Using PBEsol in GPAW, we calculate the maximum zone-centre phonon frequency without LO shift of 14 crystals of space group P3m1 one by one until we find a value within 10.00 cm⁻¹ of 354.70 cm⁻¹. From earlier calculations, the bulk modulus of each candidate is already known:

```
candidate  bulk modulus (GPa)
Mg2SeS                     53
Ag2PbAsI                   41
CsTiTlCl6                  11
SiPbC2                    146
MgZn2HgS4                  67
LiGaS2                     43
HgCdSe2                    52
BaHfS3                     68
AlGaInAs3                  65
Cd2HgTe2S                  46
Hg2TeSe                    46
ZnCdO2                    113
MnFeNi                    294
CaPb2SbP                   34
```

We rely on a trend seen earlier for crystals of space group P3m1: where the bulk modulus is higher, the maximum zone-centre phonon frequency without LO shift is mostly higher as well. This helps decide which candidate comes next.

The first candidate is Hg2TeSe, and its maximum zone-centre phonon frequency without LO shift comes out at 161.24 cm⁻¹.

To bring the value up toward the target, we try a higher bulk modulus. ZnCdO2, at 113 GPa, gives 534.49 cm⁻¹.

A straight line through the last two results suggests a bulk modulus near 81 GPa. BaHfS3, at 68 GPa, is the nearest remaining candidate and yields 366.69 cm⁻¹.

The last two results, joined by a straight line, indicate a bulk modulus of about 65 GPa. The next candidate is therefore AlGaInAs3, whose bulk modulus of 65 GPa is closest, and the calculation gives 360.43 cm⁻¹.

This crystal falls within the tolerance of the target, so the search ends with it.